We searched 8 crystals of space group Fd-3m for a density of 21.4 g/cm³ (tolerance 0.3 g/cm³), calculating one candidate after another with LDA in SIESTA. The table lists the known mean atomic mass of every candidate.

```
candidate,mean atomic mass (u)
AlCu,45.3
TiW,115.9
AlAu,112.0
SnTe2,124.6
Ni3S4,43.5
Ir,192.2
AlAg,67.4
SiO2,20.0
```

Earlier results for crystals of space group Fd-3m suggest that the density is mostly higher where the mean atomic mass is higher, and the search uses this as a guide.

1. The search starts with SnTe2, giving 6.9 g/cm³.
2. Too low. A higher mean atomic mass should help, so Ir (192.2 u) comes next, giving 21.4 g/cm³.

This meets the target of 21.4 g/cm³, so it is the crystal in question.